Which of the crystals of space group P2_1/m comes closest to the wanted minimum direct gap

This search runs through 9 crystals of space group P2_1/m to find a minimum direct gap of 6.012 eV, allowing 0.100 eV. Calculations with PBE0@PBE in GPAW 26.7.0 are done for one crystal at a time. Relaxation of the structures was done separately, with PBEsol, before the present calculations. For all candidates, the mean atomic mass is known in advance. The values are as follows.

```
candidate	mean atomic mass (u)
LaLuO3	72.38
AgBi2S3Cl	93.92
BaSeO3	52.86
NaHO	13.33
BaCSNCl	46.17
TaNbO5	50.55
Bi4SeS5	107.52
ZrSi2N4	29.06
GaBiS3	74.98
```

Previous results for crystals of space group P2_1/m relate the two properties. Those with a higher mean atomic mass mostly have a smaller minimum direct gap, and this directs the choice. For the first candidate, TaNbO5, the calculated minimum direct gap is 5.318 eV. The result falls short of the target. The next candidate should have a lower mean atomic mass, and BaCSNCl, at 46.17 u, is chosen. It yields 6.019 eV. The result matches the target of 6.012 eV within the tolerance. This crystal is the one looked for.